We look for the biaxial strain in the (001) plane that brings the volume per atom of TaCo6W (P4/mmm) to 11.383 Å³, within 0.010 Å³, calculating each setting with r2SCAN in VASP. We can only run the calculations at -0.8, 0, +0.8 and +1.6 %.

The first run, at 0 %, gives 11.481 Å³.

The current value is too high. From physics, stretching a crystal usually gives it more volume. That points us to -0.8 %, and the run gives 11.383 Å³.

The value lies within the tolerance of the target, so no further runs are needed.